**The biaxial strain in the (100) plane at which VWC2 (Pmm2) reaches the mean nearest-neighbour distance I was after**

My question here is simple: what biaxial strain in the (100) plane brings the mean nearest-neighbour distance of VWC2 (Pmm2) to 2.1444 Å, give or take 0.0020 Å? To find out, I ran PBE calculations in Quantum ESPRESSO 7.5. I could only run the calculations at -2.25, -1.5, -0.75 and 0 %, so the answer has to come from those settings.

The first calculation, at -2.25 %, comes out at 2.1321 Å.
So far the value was too low. It is well established that stretching a crystal usually moves its atoms apart, so the next setting to try was -0.75 %, and it gave 2.1471 Å.
The target falls somewhere between -2.25 % and -0.75 %. At -1.5 %, between the two, I get 2.1395 Å.
In the end no setting did the job. -1.5 % and -0.75 % are neighbours in the range, and the target of 2.1444 Å lies between their results, but neither lands within the tolerance. The closer of the two is -0.75 %, with 2.1471 Å. A straight line between them would reach the target at about -1.02 %.